This section seeks, among 14 crystals of space group P3m1, a crystal whose density equals 3.845 g/cm³ to within 0.100 g/cm³, with each candidate calculated in turn using PBEsol as implemented in VASP. The table below lists the candidates together with their mean atomic mass, which is already known.

| candidate | mean atomic mass (u) |
|---|---|
| BiTeI | 154.49 |
| KSi2Sb3 | 76.76 |
| Ge2SnO3 | 51.99 |
| GaP | 50.35 |
| SrCl2 | 52.84 |
| Ti3Al | 42.65 |
| MgSnSb2 | 96.63 |
| MgSe | 51.64 |
| NaLiZnS2 | 31.89 |
| ScAl2As3 | 53.95 |
| ScAl15N16 | 21.06 |
| GaInN2 | 53.14 |
| ScAl7N8 | 21.62 |
| Al7GaN8 | 23.17 |

Earlier results for crystals of space group P3m1 show that those with a higher mean atomic mass mostly have a higher density, and this trend guides the choice of candidates.

For the first candidate, ScAl15N16, the result is 3.277 g/cm³. Since this is too low, a crystal with a higher mean atomic mass is taken next: NaLiZnS2, with a mean atomic mass of 31.89 u, which gives 2.950 g/cm³. Against the rule of thumb, NaLiZnS2 takes the value further from the target, so the mean atomic mass evidently does not decide the outcome on its own. The search goes on from here. With the value too low, the next choice is ScAl2As3, which has a higher mean atomic mass of 53.95 u and gives 3.662 g/cm³. With the value too low, the next choice is KSi2Sb3, which has a higher mean atomic mass of 76.76 u and gives 3.886 g/cm³. With this result, the crystal in question is identified as the one that was sought, after four runs in total.